Here 13 crystals of three elements are screened for a longitudinal speed of sound of 3.707 km/s, with a tolerance of 0.100 km/s, by calculating one candidate after the other with MACE-MPA-0 in MACE.

The table below lists the volume per atom for each candidate, taken from earlier calculations.

```
candidate	volume per atom (Å³)
TaNb3O8 (Cmmm)	12.2
Hf3InN4 (Pm-3m)	11.9
Mg3ZnSe4 (C2/m)	20.5
Eu2Al3In (R-3m)	23.4
GaIn3As4 (P3m1)	28.4
GdAlO3 (C2/m)	13.3
CoCu2Ag (C2/m)	13.4
CoNiS2 (P-3m1)	13.1
InAg7O4 (C2/m)	19.0
SrCd2As2 (P-3m1)	26.5
Ti2InB (P6_3/mmc)	16.0
TiVO4 (P2_1/m)	17.0
Fe2Ni2N (P4/mmm)	10.5
```

The choice of candidates is guided by earlier results for crystals of three elements, in which a larger volume per atom has mostly gone together with a lower longitudinal speed of sound. For the first candidate, Ti2InB, the calculated longitudinal speed of sound is 5.898 km/s. As the result lies above the target, the search continues with SrCd2As2, where the volume per atom is larger at 26.5 Å³, and obtains 3.766 km/s. That matches the target of 3.707 km/s, and the search ends after two runs.